### Finding the biaxial strain in the (001) plane that gives Ba2SnO4 (I4/mmm) the wanted volume per atom

The aim is to find the biaxial strain in the (001) plane at which Ba2SnO4 (I4/mmm) reaches a volume per atom of 16.0 Å³, to within 0.1 Å³. We use rigid-ion Morse calculations, run in LAMMPS 22 Jul 2025. Calculations are only available at the following settings: -1.5, 0, +1.5 and +3 %.

To begin with, we calculate at 0 % and get 16.4 Å³. So far the result is too high. We know that stretching a crystal usually gives it more volume, and that points the search toward -1.5 %. The run with -1.5 % gave 16.0 Å³. This is close enough to the target of 16.0 Å³, and the search ends after two runs.